Target: maximum atomic spin moment of ScFe2 (P6_3/mmc) equal to 1.647 μB, within 0.009 μB. The biaxial strain in the (0001) plane needed is found from LDA calculations in CP2K. The calculations used structures previously relaxed with PBEsol. Calculations can be carried out at -1, 0, +1 and +2 % and at no other settings.

Run 1, at 0 %: 1.665 μB.
Too high, but one run does not show which way to go. At +2 %, 1.787 μB is obtained.
Moving the other way, to -1 %, a value of 1.622 μB is obtained.
No setting meets the tolerance. The target of 1.647 μB lies between the results for -1 % and 0 %, which are neighbouring settings, but neither result is close enough. The closest is 0 %, with 1.665 μB. A straight line between the two results reaches the target at about -0.4 %.